Finding the thickness of a film with (10-10) faces at which LiCl (wurtzite) reaches a wanted electron affinity

We look for the thickness of a film with (10-10) faces at which LiCl (wurtzite) has an electron affinity of 1.932 eV (to within 0.010 eV), using LDA in Quantum ESPRESSO 7.5. The crystal structures were relaxed beforehand with PBE. Runs can be performed at 3.4, 6.8, 10.2 and 13.6 Å, but not at any intermediate setting.

We start at 6.8 Å, which gives 2.150 eV.

This is too high, and one run does not show which way to go, so we try 3.4 Å, which gives 1.927 eV.

That result meets the target of 1.932 eV within the tolerance, and we stop after two runs.